Target: a minimum direct gap of 0.809 eV, within 0.100 eV. Candidates: 11 crystals of space group Immm. Each is calculated in turn with PBE in CP2K 2026.2. From earlier calculations, the candidates have the following values of formation energy.

| candidate | formation energy (eV/atom) |
|---|---|
| Zr3HfO8 | −3.42 |
| Y2Al3N5 | −1.15 |
| Si3SnO8 | −2.15 |
| Sc4InN5 | −1.51 |
| Sc2TaNbO8 | −3.11 |
| Zr2HfTiO8 | −3.32 |
| HfSi2SnO8 | −2.36 |
| HfSi3O8 | −2.67 |
| ZrGe2O6 | −1.64 |
| NaLi2F3 | −2.82 |
| TiSi2SnO8 | −2.26 |

For crystals of space group Immm, earlier results indicate that the minimum direct gap is mostly smaller where the formation energy is higher. The search uses this to decide which candidate to try.

1. Run 1 is Zr3HfO8. Its minimum direct gap comes out as 3.614 eV.
2. Above the target. A higher formation energy is needed, so TiSi2SnO8 comes next, with −2.26 eV/atom. Its result is 1.768 eV.
3. A straight line through the last two results puts the target at a formation energy of about −1.66 eV/atom. Of the candidates left, ZrGe2O6 comes nearest, with −1.64 eV/atom. It gives 0.877 eV.

That matches 0.809 eV. Search done after three runs.